Sought: the pressure at which ReO3 (ReO3 type) has a Poisson's ratio of 0.2948, within 0.0010. Calculations with PBEsol in VASP 6.6.1. The available settings are limited to 5, 10, 15 and 20 GPa.

Starting at 10 GPa, the result is 0.3041. The result is too high, but a single run does not give the direction. At 20 GPa: 0.3205. A straight line through the last two runs reaches the target at about 4.3 GPa. The nearest available setting, 5 GPa, gives 0.2943. With 0.2943 at 5 GPa, the target of 0.2948 is met after three runs.